Looking for the pressure that gives Al7NiPt2Ru4 (P4mm) a volume per atom of 13.03 Å³ (within 0.02 Å³). Using PET-MAD-S 1.6 in UPET 0.3.1. The available settings are 0, 2, 4 and 6 GPa. Nothing in between can be run.

First calculation at 0 GPa gives 13.35 Å³.

Value too high at this point. Pressure lowers the volume per atom, so we try 2 GPa next. The run gives 13.21 Å³.

From a straight line through the last two results: about 4.6 GPa. Nearest setting, 4 GPa, gives 13.07 Å³.

Closer, still short. Further to 6 GPa. Result: 12.95 Å³.

No setting meets the target. The target of 13.03 Å³ lies between the results for 4 GPa and 6 GPa. Neither result is within the tolerance. The closest is 4 GPa, with 13.07 Å³. A straight line between the two results reaches 13.03 Å³ at about 4.7 GPa.